Which biaxial strain in the (010) plane sets the volume per atom of SiGeSn2O8 (Cmmm) to a given value

The aim is the biaxial strain in the (010) plane at which SiGeSn2O8 (Cmmm) has a volume per atom of 10.11 Å³ (tolerance 0.01 Å³). Runs were done with rigid-ion Morse in LAMMPS 22 Jul 2025. There are no runs outside -1.5, -1, -0.5 and 0 %, so intermediate settings cannot be checked.

I began at 0 % and got 10.36 Å³. The last value is too high, and stretching a crystal usually gives it more volume. The next setting is therefore −1 %, with a result of 10.19 Å³. The last two runs, joined by a straight line, reach the target at roughly −1.47 %. At −1.5 %, the nearest possible setting, the result is 10.11 Å³. The target was 10.11 Å³, and this result is within the tolerance, which ends the search.

Below is the complete record of runs, in chronological order.

| strain (%) | volume per atom (Å³) |
|---|---|
| 0 | 10.36 |
| −1 | 10.19 |
| −1.5 | 10.11 |